# Search among crystals that contain hafnium for a target formation energy

Question: which of 13 crystals that contain hafnium has a formation energy of -0.803 eV/atom, within 0.100 eV/atom? The formation energy is calculated with MACE-MPA-0 in MACE, one candidate at a time. The mean nearest-neighbour distance of each candidate is known from earlier calculations. The table lists them.

```json
[
  {"candidate": "CaEuHfTiO6", "structure": "F-43m", "mean nearest-neighbour distance (Å)": 2.15},
  {"candidate": "MgSc2HfO6", "structure": "R3", "mean nearest-neighbour distance (Å)": 2.06},
  {"candidate": "ZrHfZn2O6", "structure": "P4/mmm", "mean nearest-neighbour distance (Å)": 2.16},
  {"candidate": "Hf3VN4", "structure": "Pm-3m", "mean nearest-neighbour distance (Å)": 2.23},
  {"candidate": "Hf2SnO6", "structure": "P-3m1", "mean nearest-neighbour distance (Å)": 2.19},
  {"candidate": "HfZnO3", "structure": "R32", "mean nearest-neighbour distance (Å)": 2.04},
  {"candidate": "Sr2HfTiO6", "structure": "I4/m", "mean nearest-neighbour distance (Å)": 2.12},
  {"candidate": "Hf3CoRu2As3", "structure": "Amm2", "mean nearest-neighbour distance (Å)": 2.55},
  {"candidate": "HfNbCN", "structure": "R3m", "mean nearest-neighbour distance (Å)": 2.25},
  {"candidate": "ZrHfAl4O10", "structure": "Amm2", "mean nearest-neighbour distance (Å)": 1.90},
  {"candidate": "Zr6HfGeO16", "structure": "C2", "mean nearest-neighbour distance (Å)": 2.01},
  {"candidate": "ZrHfZn", "structure": "I4mm", "mean nearest-neighbour distance (Å)": 2.91},
  {"candidate": "HfTi2N2O", "structure": "I4mm", "mean nearest-neighbour distance (Å)": 2.13}
]
```

The choice follows a trend seen in earlier results for crystals that contain hafnium. There, a larger mean nearest-neighbour distance mostly means a higher formation energy.

First candidate: Hf2SnO6, with -2.969 eV/atom. Too low. Next is a crystal with a larger mean nearest-neighbour distance, Hf3CoRu2As3 at 2.55 Å. Result: -0.775 eV/atom. Hf3CoRu2As3 gives -0.775 eV/atom, which meets the target. Total: two runs.